The question is at which strain along [001] under uniaxial stress the band gap of Zn2SeS (P-4m2) reaches 1.48 eV, within 0.01 eV. I answered it with PBE calculations in VASP. My runs are limited to -1.2, 0, +1.2 and +2.4 %, with nothing in between.

My first run was at +2.4 %, which gives 1.40 eV. A run at one limit of the range gave a value that is too low. The search can only move inward from there. Next comes 0 %, with a result of 1.47 eV. This is close enough to 1.48 eV, so no further runs were needed.